# A target density among crystals of space group P312 that contain oxygen

Which of 11 crystals of space group P312 that contain oxygen has a density of 5.480 g/cm³, within 0.100 g/cm³? Candidates are calculated one at a time, using MACE-MPA-0 in MACE 0.3.16. The table below gives the known mean atomic mass of each candidate.

```
candidate,mean atomic mass (u)
Ag5SnPbO6,73.94
CaBiAsO6,46.66
InAg5BiO6,73.78
CaTiMoO6,31.10
InAg5SbO6,67.07
BaBiAsO6,57.47
SrBiAsO6,51.95
MnAsPO6,28.54
TaPbAsO6,62.12
BaNbSbO6,49.78
AlGaIn2O4,48.79
```

For crystals of space group P312 that contain oxygen, mean atomic mass and density tend to rise together. Earlier results show a higher mean atomic mass mostly paired with a higher density. This steers the choice.

The opening candidate, Ag5SnPbO6, yields 8.073 g/cm³.

The result is too high. Next is CaBiAsO6, with a lower mean atomic mass (46.66 u). It gives 5.690 g/cm³.

That is too high. The next candidate has a lower mean atomic mass: CaTiMoO6, at 31.10 u. It gives 3.930 g/cm³.

The search ends without a match. Based on the results so far and the rule that guided the search, the wanted crystal should have a mean atomic mass between 31.10 u and 46.66 u. No untried candidate falls in that range. The closest result was that of CaBiAsO6, at 5.690 g/cm³.